This search looks for the pressure at which the Fermi velocity of CoMo2 (fluorite) comes to 3.29 ×10⁵ m/s, within 0.01 ×10⁵ m/s. Each run uses PBE in ABINIT. Only the values 0, 2.5, 5 and 10 GPa can be sampled in the calculations.

The search begins at 0 GPa, which gives 3.20 ×10⁵ m/s. Run one used the outermost setting, and the value came out too low. The remaining settings are all on one side. The search moved to 2.5 GPa. This run gave 3.23 ×10⁵ m/s.

The step went the right way. Going further, to 10 GPa, gives 3.38 ×10⁵ m/s. A linear estimate from the last two runs puts the target near 5.5 GPa. The closest setting is 5 GPa. It gives 3.29 ×10⁵ m/s. This value is close enough to the target. The search is complete after four runs.